I look for the strain along [1-100] under uniaxial stress that gives TaMoSeS3 (P3m1) a density of 6.46 g/cm³, within 0.01 g/cm³. Method: rev-vdW-DF2, run in VASP. I have no settings other than -2, -1, 0, +1 and +2 % to work with.

First run, at 0 %: 6.49 g/cm³. So far the result is too high. I know that stretching a crystal usually lowers its density. That points to +1 %, and there I got 6.45 g/cm³.

That meets the target of 6.46 g/cm³, and I end the search. By interpolation, I estimate 6.46 g/cm³ at about +0.75 %.